The aim is to find the strain along [0001] under uniaxial stress that brings the density of Sc2GaInO6 (P-3m1) to 4.887 g/cm³, to within 0.005 g/cm³. Calculations use PBE in CP2K 2026.2. Any run has to use one of -1.5, -0.75, 0, +0.75 and +1.5 %.

The first run, at 0 %, gives 4.867 g/cm³. So far the result is too low. Given that stretching a crystal usually lowers its density, -1.5 % is the natural next step, and it gives 4.913 g/cm³. Next, a linear estimate: about -0.65 %. The nearest available setting is -0.75 %, and it gives 4.890 g/cm³. This lies within the tolerance of the target, so the search ends after three runs.

All runs, in the sequence in which they were carried out, are collected here.

```
strain (%)  density (g/cm³)
0                     4.867
-1.5                  4.913
-0.75                 4.890
```